The minimum direct gap of MgZnO2 (Pmmn) should reach 2.288 eV within 0.009 eV. The strain along [001] under uniaxial stress is varied to find the point. Method: PBE, program: SIESTA 5.4.2. The input structures had been relaxed with r2SCAN first. The available settings are 0, +1.2, +2.4 and +3.6 %. No others can be run.

The search starts at +3.6 %, which gives 2.219 eV. An extreme setting was used for the first run. The value it gave was too low. The search can only move one way from there. +1.2 % came next. It gave 2.318 eV. By a straight line through the last two results, the target lies near +1.9 %. +2.4 % is the closest setting available. It yields 2.271 eV. The target 2.288 eV lies between the results for +1.2 % and +2.4 %. These two are neighbours among the available settings. Both results are outside the tolerance. The closest is +2.4 %, at 2.271 eV. Linear interpolation puts the target at about +2.0 %.